Picking out one of the crystals of space group C2/m that contain oxygen by its band gap

Out of 13 crystals of space group C2/m that contain oxygen, which one has a band gap of 0.434 eV within 0.100 eV? Candidates are calculated one at a time with PBEsol in GPAW to answer this. Earlier calculations already give the formation energy for every candidate, as listed here:

```
candidate     formation energy (eV/atom)
Sc2AlFeO6                         -2.479
Mg6ZnO7                           -2.569
KSc2AgO4                          -2.505
In3Ag5O4                          -0.207
ZrGe3O8                           -2.126
Ba2BiSbO6                         -2.110
ScTaO4                            -3.225
Zr2HfSiO8                         -3.198
Sr2BiSbO6                         -2.114
Al4SiO8                           -2.948
Y4HfTi2SnO14                      -3.283
NaCo2AgO4                         -0.971
MgV2O6                            -2.440
```

Among crystals of space group C2/m that contain oxygen, earlier results indicate that a higher formation energy usually goes with a smaller band gap. That trend is used to guide the search. Starting with In3Ag5O4, the calculation gives 0.000 eV. The value falls short, so the next choice is NaCo2AgO4, whose formation energy of -0.971 eV/atom is lower. Its result is 0.398 eV. This is the crystal we were looking for, so the search stops here.